## Selecting from crystals of three elements by minimum direct gap

This search goes through 13 crystals of three elements to find one with a minimum direct gap of 2.2 eV within 0.1 eV. The calculations use PBE in CP2K 2026.2, one crystal at a time. The geometries were taken from an earlier relaxation with r2SCAN. The mean atomic mass of each candidate is already known and is listed in the following table.

| candidate | structure | mean atomic mass (u) |
|---|---|---|
| SrSi6N8 | Imm2 | 25 |
| WSnO5 | I4mm | 55 |
| Li2TiF6 | P4_2/mnm | 20 |
| Si5SnC6 | Cm | 28 |
| TaAgO3 | Fd-3m | 67 |
| SrTiO3 | Imma | 37 |
| Rb2SiF6 | Fm-3m | 35 |
| ScNiSb | half-Heusler | 75 |
| TiWO5 | Pmn2_1 | 45 |
| Hf3SnO8 | Pm-3m | 65 |
| AlGa3O6 | R3 | 33 |
| Zr3N2O3 | Cmc2_1 | 44 |
| Cs2SnCl6 | Fm-3m | 66 |

Among crystals of three elements, a higher mean atomic mass has mostly gone together with a smaller minimum direct gap in earlier results. The search uses this as a guide.

Starting with Zr3N2O3, we obtain a minimum direct gap of 2.9 eV. This is too high, so a crystal with a higher mean atomic mass is next: WSnO5, whose mean atomic mass is 55 u. It gives 2.2 eV. This crystal is the one sought, and the search ends with two runs in total.